**Matching a target density within crystals that contain arsenic**

Aim: among 10 crystals that contain arsenic, find one with a density of 2.516 g/cm³, within 0.300 g/cm³. Candidates are calculated one by one with PET-MAD-S 1.6 in UPET. The mean atomic mass of each candidate is already known:

\begin{tabular}{lr}
\hline
candidate & mean atomic mass (u) \\
\hline
Al2Ga3InAs6 (Cm) & 68.96 \\
ScAl2BAs4 (P3m1) & 51.18 \\
K2Be2AsP (P-6m2) & 33.69 \\
MgAuAs (P6\_3mc) & 98.73 \\
CaCd2As2 (P-3m1) & 82.95 \\
AlGaIn2As2N2 (Pc) & 63.03 \\
Pd2As (P-62m) & 95.92 \\
Al3In3Sb4As2 (P3m1) & 88.52 \\
Al4GaAs2P3 (Imm2) & 42.04 \\
SrPt2As2 (P4/nmm) & 125.52 \\
\hline
\end{tabular}

Among crystals that contain arsenic, those whose mean atomic mass is higher have mostly shown a higher density in earlier results. The search uses this as a guide.

SrPt2As2 comes first. Its density is 10.401 g/cm³. To come down, the next choice is Al4GaAs2P3, whose mean atomic mass of 42.04 u is lower. It gives 3.260 g/cm³. The result is too high. Next comes K2Be2AsP, whose mean atomic mass is lower (33.69 u). It gives 2.580 g/cm³. With this result the search has found its crystal, after three runs.